This section determines the biaxial strain in the (0001) plane at which GaInAsP (R3m) has a minimum direct gap of 0.233 eV, to within 0.004 eV, using PBE calculations in ABINIT. I could run the calculations only at the following settings: -2, -1, 0 and +1 %.

At 0 %, the first calculation yielded 0.153 eV.

The result lay below the target, and with only one run the direction was unclear. A run at +1 % gave 0.147 eV.

The change went the wrong way. A run at −2 %, in the opposite direction, gave 0.231 eV.

Since this value lies within the tolerance, no further runs were needed, and the search took three runs in total.